At which strain along [1-100] under uniaxial stress does the density of WMoSeS3 (P3m1) reach 7.02 g/cm³, within 0.01 g/cm³? GFN1-xTB calculations in tblite 0.8.0 are used to find out. Runs are available only at -3, -1.5, 0, +1.5 and +3 %.

A first calculation at +3 % yields 6.95 g/cm³.

Because stretching a crystal usually lowers its density, a value that is too low calls for a move toward +1.5 %. That run gives 7.02 g/cm³. The search is complete after two runs, since this value is within the tolerance.